# Target effective hole mass among crystals that contain chlorine

The search covers 10 crystals that contain chlorine, with a target effective hole mass of 0.85 mₑ and a tolerance of 0.03 mₑ. The effective hole mass of one candidate at a time is calculated with PBEsol in FLEUR. All structures were relaxed with PBE before these calculations.

Previously calculated values of band gap are as follows.

```
candidate    structure  band gap (eV)
CsPbBr2Cl       P4/mmm          1.711
Cs2YAgCl6        Fm-3m          3.547
Na3ICl2          P-3m1          2.846
Cs3Tl2Cl5       P4/mmm          3.434
LiAgBrCl        P4/mmm          0.909
LiCuCl2         P4/mmm          0.363
Li4Br3Cl         Pm-3m          5.007
BaSrCl2F2         Imma          5.514
NaCl         CsCl type          3.836
Cs2Li2Br3Cl       P4mm          3.959
```

As a guide, earlier data on crystals that contain chlorine show that the effective hole mass is mostly larger for those whose band gap is larger.

Candidate 1 is BaSrCl2F2, and the result is 1.43 mₑ. With the result too high, the search turns to a smaller band gap. NaCl, with 3.836 eV, gives 1.28 mₑ. The result is too high. The next candidate, Cs3Tl2Cl5, has a smaller band gap (3.434 eV) and gives 2.32 mₑ. Contrary to expectation, Cs3Tl2Cl5 gave a result further from the target, so the band gap is not the sole determinant. The search proceeds. Since the value exceeds the target, a crystal with a smaller band gap is chosen next. This is LiCuCl2, at 0.363 eV, which gives 0.87 mₑ. This matches the target within the tolerance, so this crystal is the one sought.